# Selection of a crystal by density from crystals of space group Cm that contain tellurium

We sought, among 15 crystals of space group Cm that contain tellurium, a crystal with a density of 4.9 g/cm³ to within 0.1 g/cm³. Candidates were calculated one after another with PBE using VASP.

The following table gives the known mean atomic mass of each candidate.

| candidate | mean atomic mass (u) |
|---|---|
| Zn5Ag2SiTe8 | 99 |
| ZnBe4Te | 38 |
| GeSb2Te4 | 118 |
| ScInTeSe | 92 |
| BeTe | 68 |
| Ge2Sb2Te5 | 114 |
| BiTe | 168 |
| CdTe | 120 |
| Te3Se | 115 |
| CdHg5Te6 | 157 |
| Bi6Te8Se | 157 |
| BaTe | 132 |
| Zn3BeTe4 | 89 |
| CsLiCr2Te2S3 | 66 |
| Zn2Be5Cd2HgTe10 | 94 |

Earlier results for crystals of space group Cm that contain tellurium show that those with a higher mean atomic mass mostly have a higher density. This trend was used to guide the choice among the candidates. We began with CsLiCr2Te2S3, for which the density is 3.7 g/cm³. To raise the result, we selected a crystal with a higher mean atomic mass: Zn5Ag2SiTe8, at 99 u. Its calculation yields 5.4 g/cm³. A straight line through the two most recent results meets the target at a mean atomic mass near 89 u. The nearest remaining candidate, Zn3BeTe4 with 89 u, gives 5.4 g/cm³. The value lies above the target. The next candidate, BeTe, has a lower mean atomic mass of 68 u and gives 5.0 g/cm³. This agrees with the target of 4.9 g/cm³ within the tolerance, so this crystal is the one sought, identified after four runs.